## Finding the strain along [001] under uniaxial stress that gives W3MoSi5Ge3 (Cm) the right volume per atom

Calculations with CHGNet 0.3.0 in the chgnet package are used to track down the strain along [001] under uniaxial stress at which the volume per atom of W3MoSi5Ge3 (Cm) comes to 14.605 Å³, allowing a margin of 0.009 Å³. Runs are available at -1.6, -0.8, 0, +0.8 and +1.6 % and at no other settings.

To begin with, a run at 0 % gives 14.510 Å³. It is known that stretching a crystal usually gives it more volume. Since the value found so far is too low, the search shifts accordingly to +1.6 %, where the result is 14.602 Å³. The result sits close enough to the target to count as a hit, and the search finishes after two runs.